Here is the search for a minimum direct gap of 2.0 eV, within 0.2 eV, among 11 crystals of space group P-3m1 that contain fluorine. Each candidate was calculated in turn with PBEsol in Quantum ESPRESSO.

For each candidate, the formation energy is known from previous calculations:

```
candidate  formation energy (eV/atom)
TiTl2F6                         -2.75
K2GeF6                          -2.78
K2AgF3                          -2.08
Cs2PtF6                         -2.19
Ba2CaF6                         -3.91
SrCa2F6                         -3.96
Rb2PtF6                         -2.17
K2PtF6                          -2.16
Cs2TiF6                         -3.31
Li2AgF3                         -2.26
Ag2PtF6                         -1.16
```

Among crystals of space group P-3m1 that contain fluorine, a higher formation energy has mostly gone with a smaller minimum direct gap in earlier results. That steered which candidate I picked next. First up was K2GeF6, with a result of 6.1 eV. To bring the value down, I chose Ag2PtF6, with a higher formation energy of -1.16 eV/atom, and it gave 1.9 eV. This one fits, and the search ended after two runs.